Here it is shown how the pressure can be found at which the density of Co2NiPdPt2 (C2/m) equals 14.70 g/cm³ to within 0.02 g/cm³. Each run is a calculation with EAM in LAMMPS. Calculations can be run only at the following settings: 0, 1.5, 3 and 6 GPa.

A value of 14.49 g/cm³ is found in the first run, which is made at 0 GPa. A value that is too low has been obtained. As pressure raises the density, the next run is made at 1.5 GPa. This run yields 14.59 g/cm³.

By a linear estimate through the last two points, about 3.1 GPa would be needed. The run is therefore made at 3 GPa, the nearest available setting, and gives 14.69 g/cm³. The difference from the target, 14.70 g/cm³, is now within the tolerance, so the search can be ended.